## Finding the biaxial strain in the (0001) plane that gives MoSe2 (R3m) a target volume per atom

For MoSe2 (R3m), the biaxial strain in the (0001) plane giving a volume per atom of 19.22 Å³ within 0.03 Å³ is sought through LDA calculations in GPAW 26.7.0. Within this study, simulations are restricted to -1.5, -0.75, 0, +0.75 and +1.5 %.

The first run, at +0.75 %, gives 19.49 Å³.
Physical reasoning sets the next step: stretching a crystal usually gives it more volume. As the value is too high, the search continues at 0 % and obtains 19.31 Å³.
The last step went the right way but not far enough, so −0.75 % is next. It gives 19.14 Å³.
Since neither −0.75 % nor 0 % gives a result within the tolerance, no setting is found, even though these neighbours bracket the target of 19.22 Å³. The closest is −0.75 %, at 19.14 Å³. By linear interpolation, the target corresponds to about −0.40 %.